# Selection from crystals of space group P-3m1 by transverse speed of sound

Among 13 crystals of space group P-3m1, one with a transverse speed of sound of 2.6 km/s, within 0.1 km/s, was sought. Each candidate was calculated in turn with PET-OMat-S in UPET 0.3.1.

Each candidate's mean atomic mass, known beforehand, is given in the table below.

| candidate | mean atomic mass (u) |
|---|---|
| Al5CoAg2 | 51.20 |
| W3Mo5N8 | 71.46 |
| HfMo2N3 | 68.74 |
| HfRuN2 | 76.89 |
| Au5Pd3Sn8 | 140.86 |
| NbMnSb2 | 97.84 |
| CaMg2Bi2 | 101.33 |
| NbMo2 | 94.94 |
| Zr2RuN3 | 54.26 |
| Zr2TaN3 | 67.57 |
| LiIrS2 | 65.82 |
| Lu2O3 | 79.59 |
| In3Co2Ni | 86.84 |

Earlier results for crystals of space group P-3m1 showed that those with a higher mean atomic mass mostly had a lower transverse speed of sound. This guided the choice of candidates. The calculation for W3Mo5N8, taken first, gave 4.2 km/s. The value was above the target. A higher mean atomic mass was needed, and CaMg2Bi2, at 101.33 u, gave 1.9 km/s. A linear estimate from the last two results pointed to a mean atomic mass of about 92.24 u. The nearest remaining candidate was NbMo2 (94.94 u), which gave 2.9 km/s. From the last two results, a linear estimate placed the target near a mean atomic mass of 96.86 u. The candidate closest to this, NbMnSb2 with 97.84 u, gave 2.6 km/s. This crystal met the target within the tolerance, so the search ended here.